Calculations with SCAN in GPAW 26.7.0, carried out for one candidate at a time, are used to find which of 13 crystals that contain bromine has a volume per atom of 43.84 Å³ within 0.70 Å³. The candidates and their previously known mean atomic mass are as follows.

```
candidate          structure  mean atomic mass (u)
Cs2NaBiBr6             Fm-3m                  97.7
Cs2IBr                P4/mmm                 118.2
Cs2HBr                P4/mmm                  86.7
NaBr               rock salt                  51.4
Cs2BrCl               P4/mmm                  95.3
AgBr               rock salt                  93.9
Cs2LiBiBr6             Fm-3m                  96.1
Na4AsBr               I4/mmm                  41.1
KPbBr3      cubic perovskite                  97.2
Ca4GeBr4               P-43m                  61.4
CsBr               CsCl type                 106.4
Ba4GeBr4               P-43m                 104.6
CsScBr2Cl             P4/mmm                  74.6
```

In earlier work on crystals that contain bromine, crystals with a higher mean atomic mass were mostly found to have a larger volume per atom. The search uses this tendency to select candidates. The initial calculation, for CsScBr2Cl, yields 30.32 Å³. The value lies below the target. The search therefore moves to Cs2IBr, with a higher mean atomic mass of 118.2 u, and obtains 44.09 Å³. This crystal is therefore the one sought, and the search ends.